Setting the ionisation energy of Si (diamond) by variation of thickness of a hydrogen-capped film with (001) faces

For Si (diamond), the thickness of a hydrogen-capped film with (001) faces is varied until the ionisation energy comes to 4.78 eV within 0.03 eV. Method: PBE, program: VASP. Prior to these calculations, all structures had been relaxed with PBEsol. Calculations can be carried out at 5.4, 10.9, 16.3 and 21.7 Å and at no other settings.

The first run is made at 16.3 Å. Result: 4.87 eV. Result too high. A second setting, 5.4 Å, is tested to fix the direction. It gives 5.39 eV. The last step went the wrong way, so 21.7 Å, on the other side, is tried next. It gives 4.80 eV. This is within the tolerance, and the search ends.